**Tuning the density of TiSn3Se8 (C2/m) through the biaxial strain in the (100) plane**

My goal was a density of 5.80 g/cm³ for TiSn3Se8 (C2/m), within 0.01 g/cm³, by adjusting the biaxial strain in the (100) plane. I did the calculations in VASP at the PBE+D3(BJ) level. Runs are possible only at -1, 0, +1 and +2 %.

My first run, at 0 %, gave 5.90 g/cm³. The value so far was too high. Since stretching a crystal usually lowers its density, I knew which side to go to, and the next run at +2 % gave 5.80 g/cm³. That falls within the tolerance, so I did not need further runs. It took two runs in all.